The task is to find the pressure at which the density of Pb2SeS (R-3m) reaches 7.97 g/cm³, within 0.01 g/cm³. Calculations with rev-vdW-DF2 in VASP 6.6.1 answer it. Only 0, 0.5, 1 and 2 GPa can be used. Other settings are not available for runs.

A first calculation at 0 GPa gives 7.82 g/cm³.

So far the result is too low. Since pressure raises the density, the search moves to 1 GPa. That run gives 7.97 g/cm³. This lies within the tolerance. The search took two runs.